## Finding the pressure that gives HgSe (zinc blende) a prescribed lattice parameter a

For HgSe (zinc blende), the lattice parameter a depends on the pressure. The aim is to find the setting that gives 6.12 Å within a tolerance of 0.01 Å, and PET-MAD-S 1.6 calculations in UPET are used for this. The settings at which a calculation may be performed are restricted to 0, 0.5, 1 and 2 GPa.

The search is begun at 1 GPa, where 6.16 Å is found.

It is known that pressure usually shortens the lattice parameters. With the current value too high, the setting is therefore moved to 2 GPa, and 6.12 Å is obtained. The value of 6.12 Å at 2 GPa is close enough to 6.12 Å, so no further runs are required.